**Selecting from crystals that contain germanium by maximum zone-centre phonon frequency without LO shift**

To find a crystal among 15 crystals that contain germanium with a maximum zone-centre phonon frequency without LO shift of 261.9 cm⁻¹, within 30.0 cm⁻¹, the candidates were calculated one by one with MACE-MPA-0+D3(BJ), using MACE 0.3.16. The table below lists the mean nearest-neighbour distance of the candidates, as obtained in earlier calculations.

```
candidate           mean nearest-neighbour distance (Å)
Si2GePbO8 (C2)                                     1.68
BaGeCO (P3m1)                                      2.12
Hf2GeO6 (C222)                                     1.83
SiGeSn2O8 (Cmmm)                                   1.87
Na2GeS3 (Cmc2_1)                                   2.39
ZrGeO4 (P4/nbm)                                    1.87
HfSi2GeO8 (P2/m)                                   1.82
Si3Ge6SnPb2 (P31m)                                 2.50
Hf2SiGeO8 (R3m)                                    1.73
Zn4Si3GeSb8 (P-4)                                  2.60
SiGeSn2O8 (R3m)                                    1.72
WSiGe2O8 (P3m1)                                    1.70
MgCu2GeTe4 (I-4)                                   2.59
Ge2CO6 (C2)                                        1.56
SiGeN2 (P3m1)                                      1.81
```

Among crystals that contain germanium, earlier results had shown that a larger mean nearest-neighbour distance was mostly accompanied by a lower maximum zone-centre phonon frequency without LO shift. I used this to choose the next candidate.

1. The search began with ZrGeO4, which gave 747.7 cm⁻¹.
2. The value exceeded the target, and Si3Ge6SnPb2, whose mean nearest-neighbour distance of 2.50 Å was larger, was calculated next. It gave 318.1 cm⁻¹.
3. Based on a linear estimate from the last two results, the target corresponded to a mean nearest-neighbour distance of about 2.58 Å. Next came MgCu2GeTe4, the nearest remaining candidate (2.59 Å), which gave 249.9 cm⁻¹.

This crystal met the target within the tolerance, which concluded the search after three runs.